At which strain along [001] under uniaxial stress does LaAlO3 (I4/mcm) reach a volume per atom of 11.09 Å³, within 0.01 Å³? This is determined by calculations with PBE in VASP. The data set contains runs at -3, -1.5, 0, +1.5 and +3 % and at no other settings.

Run 1: −1.5 %, result 11.06 Å³. Value so far: too low. Physically, stretching a crystal usually gives it more volume. The search therefore moves to 0 %, with the result 11.13 Å³. The search ends without a match. The target 11.09 Å³ lies between the results for the adjacent settings −1.5 % and 0 %, and both are outside the tolerance. −1.5 % comes closest (11.06 Å³). A straight line between the two results gives about −0.9 %.